For a set of 11 crystals of 5 elements, the task is to find one with a volume per atom of 18.558 Å³, within 0.700 Å³. Candidates are calculated one by one with r2SCAN in the unnamed plane-wave code. For every candidate, the mean atomic mass is known beforehand, as shown below.

| candidate | structure | mean atomic mass (u) |
|---|---|---|
| Co3Ni3Sn4TeS3 | Cm | 75 |
| Ag5PS4ICl | Pm | 72 |
| Zn3CdTe2SeS | Cm | 84 |
| Cd3Hg3Te2SeS3 | P31m | 114 |
| AlGaIn2Se4S2 | P1 | 71 |
| Li2AlInSeS3 | P1 | 41 |
| ZnCd3Te2SeS | Cm | 96 |
| Al2Ga4In2As5N3 | Pm | 61 |
| Sr4AlGa3Si4H4 | P3m1 | 44 |
| AlInSiGeO7 | P1 | 32 |
| ZnAl3GaCdO8 | R3m | 33 |

The next candidate was chosen using a trend from earlier results for crystals of 5 elements: a higher mean atomic mass mostly goes with a larger volume per atom. The first calculation, for AlInSiGeO7, gives 11.097 Å³. Since the value is too low, the next candidate is Al2Ga4In2As5N3, with a higher mean atomic mass of 61 u. Its result is 18.849 Å³. The search stopped here, since this crystal gives the required value within the tolerance.